## Biaxial strain in the (100) plane and the density of Ba2HfTiO6 (P4/mmm)

Target: a density of 6.92 g/cm³ within 0.01 g/cm³ for Ba2HfTiO6 (P4/mmm). Variable: biaxial strain in the (100) plane. Calculations: PET-OMat-S, UPET 0.3.1. Only the settings 0, +0.5, +1 and +1.5 % are available for calculation.

First result, at 0 %, is 7.08 g/cm³. The value is too high. Given that stretching a crystal usually lowers its density, the appropriate next setting is +0.5 %. The run with +0.5 % gives 7.03 g/cm³.

Estimate (straight line, last two runs): +1.60 %. Available setting closest to it: +1.5 %, with 6.93 g/cm³. The result lies within the tolerance around the target 6.92 g/cm³. The search stops after three runs.